The aim is to find the biaxial strain in the (100) plane at which the density of SiGeO4 (P-42_1m) reaches 4.993 g/cm³, within 0.010 g/cm³. This is determined by calculations with rigid-ion Morse in LAMMPS. Of all conceivable settings, runs are possible only at -2.4, -1.2, 0, +1.2 and +2.4 %.

At 0 %, the first calculation yielded 5.133 g/cm³. Because stretching a crystal usually lowers its density, a result that is too high indicates on which side the next setting lies. +2.4 % was therefore run, giving 4.991 g/cm³. This lies within the tolerance, and the search was completed.